# Screening of crystals of space group P-1 for density

The aim is to find, among 8 crystals of space group P-1, one with a density of 6.6 g/cm³ to within 0.1 g/cm³. Candidates are calculated one after another using PET-OMat-S in UPET 0.3.1.

Known values of the mean atomic mass for all candidates appear in the table below.

| candidate | mean atomic mass (u) |
|---|---|
| ZrHfTi2Si4 | 60 |
| Li9Al4 | 13 |
| Fe2SbAsS2 | 62 |
| Mo6PbSe4S4 | 82 |
| FeCuPt2F12 | 46 |
| V2CuO6 | 29 |
| Sr2CrN3 | 45 |
| LiMn2CuO4 | 31 |

Earlier results for crystals of space group P-1 show that those with a higher mean atomic mass mostly have a higher density, and this guides the choice. The search starts with LiMn2CuO4, whose density is found to be 4.2 g/cm³. Too low a result leads to ZrHfTi2Si4, a candidate with a higher mean atomic mass (60 u). The calculation gives 6.1 g/cm³. Joining the last two results by a straight line gives a mean atomic mass of roughly 68 u for the target. With a mean atomic mass of 62 u, Fe2SbAsS2 is the closest of those left, and its result is 6.6 g/cm³. With this value inside the tolerance, the search is complete after three runs.